### Screening crystals of space group P3m1 by transverse speed of sound

We screen 11 crystals of space group P3m1 for a transverse speed of sound of 3.19 km/s, with a tolerance of 0.07 km/s. Each calculation uses PET-OMat-S in UPET and treats a single candidate.

Known values of the volume per atom, from earlier calculations, are listed for each candidate in the table.

```
candidate   volume per atom (Å³)
FeCuSbAs                    16.9
NbMoSiC                     13.3
TiTa3N2                     13.2
Al2InAs3                    25.4
Mn2SeS                      24.3
Zn2Be2SeS3                  18.1
Co2NiRh                     11.8
In2AsP                      28.0
Al4SbAs3                    25.1
SiGe3Pb2                    29.4
Cr3Al2WC2                   11.8
```

Previous results on crystals of space group P3m1 indicate that the transverse speed of sound is mostly lower where the volume per atom is larger. The search relies on this trend.

TiTa3N2 is calculated first. The result is 2.64 km/s. This falls short of the target. The next candidate has a smaller volume per atom. We choose Co2NiRh, with 11.8 Å³, which yields 3.17 km/s. The search is complete after two runs, as this crystal meets the target within the tolerance.